The aim here is to find the share of Se replaced by Te at which Pb2SeS (single layer) attains a lattice parameter b of 4.56 Å, to within 0.01 Å. The lattice parameter b is computed with SevenNet-l3i5 in SevenNet 0.13.0. Calculations are available only at the following settings: 0, 25, 50, 75 and 100 %.

We begin at 100 %, where the calculation yields 4.64 Å. With the extreme setting already giving too high a value, the search can only proceed in one direction. The next run therefore uses 75 %, and the value it gives is 4.56 Å. The target is reached at 75 %, where the value is 4.56 Å.